The task is to find the biaxial strain in the (001) plane at which KTaO3 (cubic perovskite) has a volume per atom of 12.74 Å³, within 0.05 Å³. The calculations are carried out with r2SCAN in VASP. The runs are restricted to -2.4, -1.2, 0, +1.2 and +2.4 %, and no other settings can be used.

We start at -1.2 %, which gives 12.51 Å³. The current value is too low, and stretching a crystal usually gives it more volume. This points towards 0 %, where the result is 12.76 Å³. The run at 0 % gives 12.76 Å³, close enough to 12.74 Å³. The search is complete after two runs. An interpolation between the runs suggests that the value would be exactly 12.74 Å³ at roughly -0.10 %.